Screening crystals that contain indium by band gap

Problem: which of 10 crystals that contain indium has a band gap of 1.8 eV, within 0.1 eV? The band gap is calculated with r2SCAN in VASP 6.6.1, one candidate at a time.

The following table lists the volume per atom of each candidate, known from earlier calculations.

\begin{tabular}{lrr}
\hline
candidate & structure & volume per atom (Å³) \\
\hline
AlGa4InN6 & P3 & 11.854 \\
Y6ScInN8 & C2/m & 14.015 \\
ScInC3N6 & Cm & 11.559 \\
GaInTeSe & P2/m & 25.823 \\
GaIn3Te3Se & Cm & 27.985 \\
NaSrInHg & P4/mmm & 29.066 \\
Al3InN4 & Pm-3m & 9.588 \\
Al2InSb2As & Imm2 & 28.955 \\
AlGa6InN8 & P1 & 11.780 \\
Ga3In2N5 & R3m & 13.085 \\
\hline
\end{tabular}

The choice is guided by earlier results for crystals that contain indium: in these, a larger volume per atom mostly comes with a smaller band gap.

We start with GaInTeSe. The result is 0.0 eV.

Too low, so a smaller volume per atom is chosen: ScInC3N6, at 11.559 Å³. Result: 1.8 eV.

ScInC3N6 meets the target with 1.8 eV, after two runs.